At what strain along the line at right angles to a shortest lattice vector under uniaxial stress does the film height of MnAlGaS4 (single layer) reach 9.110 Å, within 0.006 Å? Calculations with PBE in GPAW answer this. The choice of setting is limited to 0, +1.5, +3 and +4.5 %.

The search starts at +1.5 %. The result there is 9.148 Å. The value lies above the target. A second point is needed. At 0 %, the result is 9.182 Å. The next setting comes from a straight line through the last two runs, which gives about +3.2 %. The nearest available choice is +3 %. The run there gives 9.107 Å. This is within the tolerance of the target. The search ends.